This search looks for the share of Bi replaced by P that brings the lattice parameter a of VBiC2 (single layer) to 3.18 Å (tolerance 0.02 Å). Calculations use PBEsol in VASP. The available settings are limited to 0, 33.3, 66.7 and 100 %, and the answer must be sought among these.

We started at 66.7 % and got 3.11 Å. That falls short, but one run isn't enough to pick a direction. At 0 % we get 3.33 Å.

Drawing a straight line through the last two points puts the target near 45 %. So next is 33.3 %: 3.23 Å. Neither 33.3 % nor 66.7 % gets within the tolerance of the target, although 3.18 Å lies between their results and the two settings are neighbours. The nearer one is 33.3 %, with 3.23 Å. A straight line through both results crosses 3.18 Å at about 47 %.

All runs so far, in the order we ran them:

\begin{tabular}{lr}
\hline
share replaced (\%) & a (Å) \\
\hline
66.7 & 3.11 \\
0 & 3.33 \\
33.3 & 3.23 \\
\hline
\end{tabular}